# Which strain along [110] under uniaxial stress gives BN (zinc blende) the volume per atom we want

The question here is at which strain along [110] under uniaxial stress the volume per atom of BN (zinc blende) reaches 6.06 Å³, within 0.01 Å³. We answer it with PBE calculations in the unnamed plane-wave code. Runs can only be done at the following settings: -2.4, -1.2, 0, +1.2 and +2.4 %.

Our first run is at 0 %, with a result of 5.95 Å³. Given that stretching a crystal usually gives it more volume, and with the last value too low, the search moves on to +1.2 %. That run gives 6.01 Å³. A straight line through the last two runs reaches the target at about +2.2 %. The nearest available setting is +2.4 %, which gives 6.06 Å³. The target of 6.06 Å³ is met within the tolerance, and the search ends here.